We want a crystal with a density of 5.76 g/cm³, to within 0.20 g/cm³, from a list of 11 crystals of space group C2/m. The calculations, with MACE-MPA-0 in MACE, go one candidate at a time. We already know the mean atomic mass of all candidates. The table lists it.

| candidate | mean atomic mass (u) |
|---|---|
| BaSrGa8 | 78 |
| NiCu3 | 62 |
| Hf2Ti2VN5 | 57 |
| Li3NbCu4O8 | 31 |
| CdPb3Se4 | 131 |
| Co3Ir2Si10 | 56 |
| BaNa2SnO4 | 46 |
| Sc3Ga2InN6 | 39 |
| Co2Pd | 75 |
| VMnAlB2 | 31 |
| Zr2Hf4NbN7 | 78 |

In earlier results for crystals of space group C2/m, the mean atomic mass and the density have mostly risen together, so that a higher mean atomic mass meant a higher density. The search follows this trend.

The calculation for CdPb3Se4, the first candidate, gives 7.67 g/cm³. The result is above the target. Turning to a crystal with a lower mean atomic mass, we pick BaSrGa8 (78 u) and get 5.76 g/cm³. That result lies within the tolerance, which makes this crystal the one being sought. The search ends after two runs.